We search 13 crystals of space group Pmm2 for a formation energy of −3.1960 eV/atom, within 0.1000 eV/atom. The calculations use MACE-MPA-0 in MACE. One candidate is done at a time.

Each candidate has a known mean nearest-neighbour distance from earlier work. The values are these:

```
candidate     mean nearest-neighbour distance (Å)
Ta2WMoP4                                    2.457
Al3Ga3AsP5                                  2.386
ZrHfTiSiO8                                  1.850
Sn2Pb2TeSeS2                                2.905
TaNb3C2N2                                   2.222
Zr2HfTiSi4                                  2.672
ScTaGe2O6                                   1.956
Zr4SO7                                      2.097
Co3Ir                                       2.525
CuAu2Pd3Sn2                                 2.837
CsLuHf2O6                                   2.116
Mg2HfTiO6                                   1.932
ZnFeCo2Ni4                                  2.492
```

For crystals of space group Pmm2, a larger mean nearest-neighbour distance mostly goes with a higher formation energy. We use this to pick the next candidate.

CuAu2Pd3Sn2 is calculated first. It gives −0.2725 eV/atom.

Too high. Next comes a crystal with a smaller mean nearest-neighbour distance, Zr4SO7 (2.097 Å). Result: −3.1520 eV/atom.

The result is within the tolerance. The search ends with this crystal.